The question is at which strain along [0001] under uniaxial stress the band gap of Y2SeO2 (P-3m1) comes to 3.130 eV to within 0.020 eV. It is answered by calculations with HSE06@PBE in GPAW 26.7.0. Structural relaxation preceded these calculations and was done with PBE. Only the settings -2, -1, 0, +1 and +2 % are available for the calculations.

First setting: 0 %. Result: 3.197 eV. Above target, direction unknown. Second run at -2 %: 3.352 eV.

A straight line through the last two runs reaches the target at about +0.9 %. The nearest available setting is +1 %, which gives 3.117 eV. The result agrees with the target of 3.130 eV to within the tolerance, so the search is complete after three runs.